The aim is to determine the biaxial strain in the (0001) plane at which the mean nearest-neighbour distance of MgCr6Al2GaAs3 (P-6m2) reaches 2.5312 Å to within 0.0010 Å. The question is addressed through calculations with PET-OMAD-S in UPET. Runs were possible at -1, -0.5, 0, +0.5 and +1 % only, and the discussion below is confined to these settings.

The search begins at -1 %, where the result is 2.5169 Å.

At -0.5 %, the calculation gives 2.5242 Å. This setting was selected because the preceding value was too low and because stretching a crystal usually moves its atoms apart.

The straight line defined by the last two results crosses the target at roughly -0.02 %. The run at 0 %, the nearest setting, gives 2.5310 Å.

The deviation from the target is within the tolerance. The search is accordingly complete after three runs.